Among 15 crystals of space group C2, one with a minimum direct gap of 5.22 eV, within 0.20 eV, is to be found. Candidates are calculated one by one with LDA in VASP. The structures were not relaxed with the same method: that step was done earlier with PBEsol. We already know the mean atomic mass of all candidates:

| candidate | mean atomic mass (u) |
|---|---|
| Hf2CO6 | 51.66 |
| CO2 | 14.67 |
| La2TaNbO8 | 56.64 |
| HfZnSi2O7 | 37.46 |
| Zr2SnO6 | 44.13 |
| BaLaBiI8 | 136.40 |
| BaLaBiCl8 | 69.89 |
| Hf3GeO8 | 61.34 |
| ZnSi2SnO7 | 32.02 |
| ZrSi2O6 | 27.04 |
| LuYSi2O7 | 39.28 |
| Ga3In2N5 | 50.88 |
| LaLuTa2O8 | 66.98 |
| LaScSi2O7 | 32.00 |
| GeO2 | 34.88 |

Earlier calculations on crystals of space group C2 show that the minimum direct gap mostly decreases as the mean atomic mass increases. This rule, which we apply only to crystals of space group C2, guides the choice.

A calculation for La2TaNbO8 comes first and yields 3.86 eV.

This is too low, so we turn to a crystal with a lower mean atomic mass: ZnSi2SnO7, with 32.02 u. It gives 3.22 eV.

Here the guide fails, since ZnSi2SnO7 moved away from the target. The mean atomic mass is only part of the story, so we keep searching. We are below the target, so we move to CO2, with a lower mean atomic mass of 14.67 u. Its result is 7.49 eV.

A straight line through the last two results puts the target at a mean atomic mass of about 23.89 u. Of the remaining crystals, ZrSi2O6 comes nearest (27.04 u), and it gives 5.25 eV.

That matches the target of 5.22 eV, and the search is complete.